A wanted electron affinity among films with (11-20) faces

Which of 12 films with (11-20) faces has an electron affinity of 3.280 eV, within 0.060 eV? Candidates are calculated one by one with r2SCAN in GPAW.

Below, the band gap of each candidate, taken from earlier calculations.

| candidate | crystal structure | film | band gap (eV) |
|---|---|---|---|
| CdHgTeS(11-20) | R3m | 6.7 Å | 1.6 |
| BaMgC2O6(11-20) | R-3m | 5.0 Å | 4.7 |
| InAgSe2(11-20) | P3m1 | 4.3 Å | 2.1 |
| KBiS2(11-20) | R-3m | 10.2 Å | 1.4 |
| Al2SbAs(11-20) | P3m1 | 6.3 Å | 0.9 |
| Sn3TeSeS(11-20) | P3m1 | 6.4 Å | 0.6 |
| CdPbTeSe(11-20) | R3m | 8.5 Å | 1.3 |
| Zn3Te2Se(11-20) | P3m1 | 4.3 Å | 2.9 |
| GaInAs2(11-20) | P3m1 | 6.2 Å | 1.1 |
| NaS(11-20) | P6_3/mmc | 11.2 Å | 1.6 |
| Cd2PCl(11-20) | R3m | 6.5 Å | 1.7 |
| Cd2PI(11-20) | P3m1 | 8.7 Å | 1.7 |

The choice rests on earlier results for films with (11-20) faces. There, the electron affinity is mostly smaller where the band gap is larger. BaMgC2O6(11-20) comes first, with an electron affinity of 2.082 eV. Too low. A crystal with a smaller band gap comes next: Zn3Te2Se(11-20), at 2.9 eV. It gives 2.868 eV. The last two points suggest, on a straight line, a band gap of about 2.0 eV. With 2.1 eV, InAgSe2(11-20) is the closest remaining choice, giving 3.817 eV. In total, three runs were made. Following the rule that guided the search, the results point to a band gap between 2.1 eV and 2.9 eV. No untried candidate has a band gap there. The closest one was Zn3Te2Se(11-20), at 2.868 eV. This ends the search without a match.